The volume per atom of Ti2NbVN4 (C2/m) depends on the biaxial strain in the (001) plane, and PBEsol runs in Quantum ESPRESSO 7.5 are used to find where it reaches 9.727 Å³, within 0.020 Å³. Runs are available only at the following settings: 0, +1.2, +2.4 and +3.6 %.

A first calculation at 0 % gives 9.419 Å³.

+1.2 % is chosen next because the value is too low and stretching a crystal usually gives it more volume. The calculation returns 9.573 Å³.

From the last two runs, a linear estimate places the target at about +2.4 %. At +2.4 %, the nearest setting available, the result is 9.732 Å³.

With this result inside the tolerance, the workflow finishes after three runs.